We want the pressure at which the minimum direct gap of LuNbSiGeO8 (I-4m2) comes to 3.063 eV, give or take 0.008 eV, and we are finding it with rVV10 in the unnamed plane-wave code. Runs are only possible at 0, 2, 4 and 8 GPa.

The first run, at 0 GPa, gives 2.974 eV. A value that is too low from the very end of the range narrows things down to one side. Our next run therefore used 4 GPa, and it returned 3.063 eV. This is close enough to the target of 3.063 eV, and we stop after two runs.